For YScAlN3 (P3m1), an isotopically pure lattice thermal conductivity at 300 K of 8.03 W/(m K) is targeted, with a tolerance of 0.10 W/(m K). The strain along [0001] under uniaxial stress is varied, and each setting is calculated with PBEsol in VASP 6.6.1. Each calculation must use one of the settings -2, -1, 0, +1 and +2 %. Settings outside this list are not available.

The first run, at 0 %, gives 8.33 W/(m K). The result lies above the target. To find the direction, a second run follows at +2 %, giving 7.27 W/(m K).

A straight line through the last two runs reaches the target at about +0.6 %. The nearest available setting is +1 %, which gives 7.80 W/(m K). Between the neighbouring settings 0 % and +1 %, the result passes the target of 8.03 W/(m K). Neither of the two results is close enough to count. The closest is the one for +1 %, at 7.80 W/(m K). The target would be reached at about +0.6 % if the result varied linearly between them.